**A wanted density among crystals of space group P6_3/mmc: search notes**

Aim: find which of 9 crystals of space group P6_3/mmc reaches a density of 9.49 g/cm³, give or take 0.30 g/cm³. Method PBE+D3(BJ), program VASP, one crystal at a time.

For all candidates the mean atomic mass is known beforehand, as listed here:

| candidate | mean atomic mass (u) |
|---|---|
| Ti3Al | 42.6 |
| HfB4 | 44.3 |
| Re | 186.2 |
| PtS2 | 86.4 |
| ZrP | 61.1 |
| InSe | 96.9 |
| Sr | 87.6 |
| K | 39.1 |
| WSe2 | 113.9 |

In earlier results for crystals of space group P6_3/mmc, mean atomic masses and densities mostly rise together, a higher mean atomic mass with a higher density. That guides which candidate I try.

The first crystal I calculate is HfB4, with a density of 8.15 g/cm³. Since the value is too low, I pick ZrP, whose mean atomic mass is higher at 61.1 u. Result: 5.61 g/cm³. For ZrP the value went the wrong way despite its mean atomic mass, so the rule of thumb does not hold every time. The search continues. Since the value is too low, I pick Sr, whose mean atomic mass is higher at 87.6 u. Result: 2.78 g/cm³. Sr does not follow the guide: its result is further off. So mean atomic mass is not the only thing that matters, and I continue. Since the value is too low, I pick WSe2, whose mean atomic mass is higher at 113.9 u. Result: 9.52 g/cm³. It matches 9.49 g/cm³ within the tolerance, so this is the crystal I wanted.